I looked for the strain along [001] under uniaxial stress at which the density of In2O3 (Pbcn) comes to 7.54 g/cm³, within 0.01 g/cm³, using PBEsol in VASP. The available settings for runs are -3.6, -2.4, -1.2 and 0 %, and no others.

Starting at 0 % gives 7.45 g/cm³.

The value so far is too low. Since stretching a crystal usually lowers its density, the next run was −1.2 %, which gave 7.48 g/cm³.

The last two runs give a linear estimate of about −3.6 %. The next run is at −3.6 %, the nearest setting, and gives 7.54 g/cm³.

That is within the tolerance of the target, so the search ends here.

Here are the runs, in the order in which they were made:

```
strain (%)  density (g/cm³)
0                      7.45
−1.2                   7.48
−3.6                   7.54
```